At which thickness of a hydrogen-capped film with (11-20) faces does Ge (P6_3/mmc) have a band gap of 1.9 eV, within 0.1 eV? To find out, we run PBEsol calculations in GPAW 26.7.0 at several settings. Here the available settings are 4, 6, 8 and 10 Å, and results exist for no others.

At 4 Å, the first run gives a value of 2.7 eV. We started at one end of the available settings, and the value there is too high. Only the settings on the opposite side can help, so the next run uses 8 Å and yields 1.4 eV. The target falls between what 4 Å and 8 Å gave, so 6 Å comes next and gives 1.9 eV. This is within the tolerance, so the search ends here after three runs.